# Locating the share of Si replaced by Bi at which WSiC2 (P6_3mc) attains a given lattice parameter c

For WSiC2 (P6_3mc), the question is which share of Si replaced by Bi brings the lattice parameter c to 11.1199 Å, within 0.0300 Å. This is answered by calculations with LDA in the unnamed plane-wave code. Runs are limited to 0, 5.56, 12.5 and 25 %, and no intermediate settings are available.

At 12.5 %, the starting point, the result is 11.2810 Å.
The value exceeds the target. Since one run alone does not indicate the direction, we try 25 % next and obtain 11.7741 Å.
The last two results define a straight line that meets the target at about 8.4 %. At 5.56 %, the nearest setting available, the value is 11.1959 Å.
The change was in the right direction but too small, so we move further to 0 % and obtain 11.1145 Å.
With this, the target of 11.1199 Å is met within the tolerance, and the search stops here.
An interpolation between the runs places the exact value of 11.1199 Å at about 0.37 %.